The question addressed here is at which biaxial strain in the (010) plane the density of Ba3SrCu4O8 (Cm) reaches 5.41 g/cm³, within 0.01 g/cm³. It is answered by MACE-MPA-0 calculations in MACE. The available runs are restricted to 0, +1, +2 and +3 %, and no intermediate settings can be computed.

The initial run is made at 0 % and yields 5.56 g/cm³. The current value is too high. It is known that stretching a crystal usually lowers its density. The search therefore moves to +1 %, which yields 5.48 g/cm³. Linear estimation from the last two results places the target near +1.9 %. The closest setting available is +2 %, where the value is 5.41 g/cm³. The target, 5.41 g/cm³, is thus reached within the tolerance after three runs.